This search looks for the strain along [110] under uniaxial stress that gives WMoN (I4_1md) a mean nearest-neighbour distance of 2.082 Å, allowing 0.001 Å. All runs are done in Quantum ESPRESSO with PBEsol. Runs are possible only at the following settings: -2, -1, 0, +1 and +2 %.

A first calculation at 0 % gives 2.086 Å.

The value is too high. With a single run the direction is unknown, so a second run follows at +1 %, giving 2.082 Å. This is within the tolerance of the target, and the search stops after two runs.